Among 12 films with (10-11) faces, I looked for one with a density of states near the Fermi level of 0.19 states/eV per atom, within 0.04 states/eV per atom, calculating the density of states near the Fermi level with r2SCAN in the unnamed plane-wave code for one candidate at a time.

The following table gives the mean nearest-neighbour distance of the candidates, taken from earlier calculations.

| candidate | crystal structure | film | mean nearest-neighbour distance (Å) |
|---|---|---|---|
| Ta6V7(10-11) | R-3m | 8.5 Å | 2.5767 |
| TiB2(10-11) | P6/mmm | 8.1 Å | 1.9173 |
| Zr13Hf2O10(10-11) | – | 12 Å, Hf at the surface | 2.1842 |
| InAuSn(10-11) | R-3m | 8.0 Å | 2.7505 |
| ZrO(10-11) | P-62m | 7.8 Å | 2.1209 |
| Ag2Pd7(10-11) | P-31m | 10.6 Å | 2.7141 |
| Mo10S2O13(10-11) | – | 10 Å, S at the surface | 2.0551 |
| Ti(10-11) | P6/mmm | 20.5 Å | 2.6766 |
| Ag(10-11) | P6_3/mmc | 6.6 Å | 2.8451 |
| AlB2(10-11) | P6/mmm | 18.3 Å | 1.9124 |
| Ir3W(10-11) | P6_3/mmc | 16.1 Å | 2.6583 |
| HfB2(10-11) | P6/mmm | 14.9 Å | 2.0172 |

Earlier results for films with (10-11) faces show that those with a larger mean nearest-neighbour distance mostly have a higher density of states near the Fermi level. I used this to guide the choice of candidates.

The first candidate was Ag2Pd7(10-11), for which the density of states near the Fermi level came out as 1.37 states/eV per atom. As the value was too high, I moved to AlB2(10-11), whose mean nearest-neighbour distance of 1.9124 Å is smaller. It gave 0.09 states/eV per atom. The last two results, taken on a straight line, point to a mean nearest-neighbour distance of about 1.9750 Å. With 2.0172 Å, HfB2(10-11) comes nearest of the remaining candidates, and its result was 0.17 states/eV per atom. This crystal is therefore the one sought, found after three runs.